Biaxial strain in its plane needed for a chosen mean nearest-neighbour distance in Sb2TeSe2 (single layer)

At which biaxial strain in its plane does the mean nearest-neighbour distance of Sb2TeSe2 (single layer) reach 2.909 Å, within 0.002 Å? Calculations with SevenNet-0 in SevenNet are used to find out. Runs can be done only at -3, -1.5, 0, +1.5 and +3 %, and at no other settings.

We start at 0 %, which gives 2.899 Å. The value so far is too low. Since stretching a crystal usually moves its atoms apart, the next run uses +3 %, which gives 2.918 Å. By a linear estimate from the last two points, the target sits at about +1.6 %. The run at +1.5 %, the closest available, gives 2.909 Å. This result is within tolerance, and the search is done.